Target: a transverse strain of -0.320 % for Nb5MoN6 (Amm2), within 0.060 %. The setting to vary is the strain along [010] under uniaxial stress. All runs use PET-OMAD-S in UPET. The search is limited to -2, -1, +1 and +2 %. Runs cannot be made at any other setting.

The opening run uses -2 %. It yields 0.546 %. The value so far is too high. It is known that a crystal that is stretched in one direction usually shrinks across it. The next setting is therefore +1 %. It gives -0.286 %. The target is met. The search ends here, after two runs.